## MgZnBrN (R3m): adjusting pressure to reach a set band gap

At what pressure does MgZnBrN (R3m) have a band gap of 1.836 eV, within 0.006 eV? r2SCAN+D3(BJ) runs in GPAW are used to find out. Runs are possible only at 0, 0.5, 1 and 1.5 GPa.

Run one: 0 GPa, giving 1.753 eV.

Run one took an extreme setting and fell short. Settings on one side are all that is left. Trying 0.5 GPa gives 1.786 eV.

That step moved toward the target, not far enough. A run at 1 GPa yields 1.817 eV.

Drawing a straight line through the last two results puts the target at about 1.31 GPa. The run at 1.5 GPa, the nearest setting, gives 1.848 eV.

The search ends without a match. Between the neighbouring settings 1 GPa and 1.5 GPa the target of 1.836 eV is crossed, yet both results miss the tolerance. 1.5 GPa comes closest, at 1.848 eV. Linear interpolation puts the target near 1.31 GPa.

For reference, the runs in the order they were carried out:

| pressure (GPa) | band gap (eV) |
|---|---|
| 0 | 1.753 |
| 0.5 | 1.786 |
| 1 | 1.817 |
| 1.5 | 1.848 |